# Searching crystals that contain tantalum for a target formation energy

Among 15 crystals that contain tantalum, we want one whose formation energy is -1.52 eV/atom, within 0.04 eV/atom. The formation energy is calculated for each candidate in turn, with PBE+D3(BJ) in GPAW 26.7.0. We already have the mean atomic mass for all candidates, as shown in the table.

\begin{tabular}{lrr}
\hline
candidate & structure & mean atomic mass (u) \\
\hline
TaW3S8 & P-6m2 & 82.4 \\
TaWMo2S8 & P-6m2 & 67.8 \\
Ta2Se5 & Pmmn & 108.1 \\
TaNbCl8 & C2 & 55.7 \\
Ta2ReWS8 & Pmm2 & 82.4 \\
Zr2HfTaS8 & P3m1 & 66.5 \\
HfTaSn2S8 & P2/m & 71.1 \\
Ta2PBrN2 & Pc & 83.5 \\
ZrTaS4 & P-6m2 & 66.7 \\
TaNbPt2Se7S & Pm & 104.1 \\
TaSnSe2S2 & P3m1 & 87.0 \\
TaMoS4 & P-6m2 & 67.5 \\
TaS2 & R3m & 81.7 \\
TaPt3Se8 & P2/m & 116.5 \\
Ta2SeS3 & P3m1 & 89.5 \\
\hline
\end{tabular}

Among crystals that contain tantalum, those with a higher mean atomic mass mostly have a higher formation energy as well, judging by earlier results. That shapes which candidate we try. First up is TaPt3Se8, with a formation energy of -0.40 eV/atom. Too high. Next is Zr2HfTaS8, whose mean atomic mass is lower at 66.5 u, and it gives -1.54 eV/atom. That matches the target of -1.52 eV/atom, and the search ends with this crystal.